Which biaxial strain in the (001) plane brings the density of SrClF (P4/nmm) to 4.098 g/cm³, within 0.009 g/cm³, was established by successive PBEsol calculations with Quantum ESPRESSO. Calculations are available only at -2.4, -1.2, 0, +1.2 and +2.4 %, so the search is confined to these settings.

At +2.4 %, the initial run yields 4.004 g/cm³.

Because stretching a crystal usually lowers its density, a result that is too low points to the side of the range where +1.2 % lies, and the run at that setting gave 4.048 g/cm³.

The straight line connecting the two latest results crosses the target at about -0.2 %, and the nearest available choice, 0 %, gives 4.093 g/cm³.

That result falls within the tolerance, which brought the search to an end.